## Setting biaxial strain in the (100) plane for a target in-plane stress in SiGeN2O (P2_1)

The question is at which biaxial strain in the (100) plane the in-plane stress of SiGeN2O (P2_1) reaches -4.5 GPa, within 0.4 GPa. Calculations with MACE-MPA-0 in MACE 0.3.16 answer it. The permitted settings are -2, -1, +1 and +2 %. Runs at other settings are not possible.

Starting at +2 % gives a value of 3.9 GPa. It is known that more stretching needs more tensile stress. The value reached so far is too high. The next run therefore uses -1 %. Its result is -2.1 GPa. By a linear estimate, the target lies near -2.2 %. The next run uses -2 %, which is nearest. It gives -4.3 GPa. This is close enough to the target. No further runs are needed.